Which of 14 crystals with the cubic perovskite structure has an elastic constant C11 of 404.1 GPa, within 10.0 GPa? We calculate the elastic constant C11 one candidate at a time with PBEsol in Quantum ESPRESSO.

For each candidate, the mean nearest-neighbour distance from earlier calculations is as follows.

```
candidate  mean nearest-neighbour distance (Å)
LiSrH3                                   2.030
HfSnO3                                   2.222
ZrCdO3                                   2.214
CsHfF3                                   2.373
NaNbO3                                   2.134
CsCdF3                                   2.418
CsGeI3                                   3.179
TiGeO3                                   2.078
RbCuF3                                   2.195
CsSnBr3                                  3.118
RbNbO3                                   2.178
KCdF3                                    2.378
SrHfO3                                   2.223
TlPbBr3                                  3.154
```

Among crystals with the cubic perovskite structure, a larger mean nearest-neighbour distance has mostly gone with a lower elastic constant C11 in earlier results, and the search uses this as a guide.

Starting from CsSnBr3, the calculated elastic constant C11 is 53.4 GPa.

With the result too low, we turn to NaNbO3, which has a smaller mean nearest-neighbour distance (2.134 Å). Result: 437.1 GPa.

A linear estimate based on the last two results gives a mean nearest-neighbour distance of about 2.219 Å. Of the remaining crystals, HfSnO3 is closest at 2.222 Å, and its result is 354.9 GPa.

The linear estimate from the last two results is a mean nearest-neighbour distance of about 2.169 Å. RbNbO3, with 2.178 Å, is nearest among those left and gives 398.9 GPa.

This crystal is the one sought, so the search ends after four runs.